## Band gap among crystals of space group I4mm that contain oxygen

Which of 14 crystals of space group I4mm that contain oxygen has a band gap of 1.319 eV, within a tolerance of 0.100 eV? To answer this, the band gap is computed for each candidate in turn with r2SCAN in VASP 6.6.1.

For each candidate the formation energy is known from prior calculations, as set out below.

| candidate | formation energy (eV/atom) |
|---|---|
| NbWO5 | −2.393 |
| BaTa2Al2Pb3O12 | −2.676 |
| HfMoO5 | −2.675 |
| LaMgScO4 | −3.299 |
| HfZn3SnO7 | −1.686 |
| BaNb2Al2Pb3O12 | −2.612 |
| LaScZnO4 | −2.852 |
| Sr3HfTiO7 | −3.508 |
| Ca3HfMoO7 | −3.066 |
| CeZnCuO4 | −2.063 |
| Ca3HfTiO7 | −3.446 |
| Ba3HfSnO7 | −3.108 |
| Ba3HfTiO7 | −3.488 |
| BaCaHf2O6 | −3.678 |

In crystals of space group I4mm that contain oxygen, a higher formation energy has usually been associated with a smaller band gap. This observation, limited to crystals of space group I4mm that contain oxygen, guides the order in which candidates are examined.

1. The first calculation concerns LaMgScO4 and yields a band gap of 3.214 eV.
2. Since the value exceeds the target, the search turns to a crystal with a higher formation energy, namely BaNb2Al2Pb3O12 (−2.612 eV/atom). The result is 1.389 eV.

This crystal is therefore the one sought, and the search concludes.